Searching crystals of space group P-43m that contain nitrogen for a target density

The question here is which of the 13 crystals of space group P-43m that contain nitrogen comes to a density of 5.84 g/cm³, to within 0.10 g/cm³. Calculations are done one candidate at a time, with PET-OMAD-S in UPET.

The table below gives the known mean atomic mass for every candidate.

\begin{tabular}{lr}
\hline
candidate & mean atomic mass (u) \\
\hline
Al4PN3 & 22.62 \\
CuBC4N4 & 17.84 \\
GaSb3N4 & 61.38 \\
In4PN3 & 66.53 \\
In3BN4 & 51.41 \\
Ga3BN4 & 34.50 \\
GaB3N4 & 19.77 \\
B4PN3 & 14.53 \\
Y3GaN4 & 49.06 \\
Ga4AsN3 & 49.48 \\
B3SbN4 & 26.28 \\
Al4As3N & 43.34 \\
Ga4PN3 & 43.99 \\
\hline
\end{tabular}

Earlier results for crystals of space group P-43m that contain nitrogen show that those with a higher mean atomic mass mostly have a higher density, and this guided the choice of candidates. Starting with Ga4PN3, the calculated density is 5.48 g/cm³. The value is below the target, so Y3GaN4 is chosen for its higher mean atomic mass of 49.06 u. Its result is 5.05 g/cm³. The result for Y3GaN4 moved away from the target, against the rule of thumb, so mean atomic mass does not decide the matter on its own. The search continues. As the result falls short of the target, the next candidate has a higher mean atomic mass. GaSb3N4 (61.38 u) yields 6.17 g/cm³. To bring the value down, a candidate with a lower mean atomic mass is needed. In3BN4, whose mean atomic mass is 51.41 u, gives 6.88 g/cm³. The rule of thumb fails for In3BN4: its result is further from the target than before. Mean atomic mass therefore cannot be the only factor, and the search continues. With the result too high, the next choice is Ga4AsN3, which has a lower mean atomic mass (49.48 u). The calculation gives 5.94 g/cm³. This crystal meets the target within the tolerance, and the search finished after five runs.